## Determination of the biaxial strain in the (0001) plane at which PbSbAsO6 (P312) attains a prescribed in-plane stress

The biaxial strain in the (0001) plane at which the in-plane stress of PbSbAsO6 (P312) attains 6.890 GPa, to within 0.700 GPa, is to be determined. For this purpose, calculations are carried out with PET-OMAD-S using UPET. The settings open to calculation are restricted to -2.4, -1.2, +1.2 and +2.4 %.

A value of -3.486 GPa results from the first run, at -1.2 %. Because the current result is too low and more stretching needs more tensile stress, the search proceeds to +2.4 %. The value found there is 6.414 GPa. Since this falls within the tolerance, the search is complete, two runs having been made.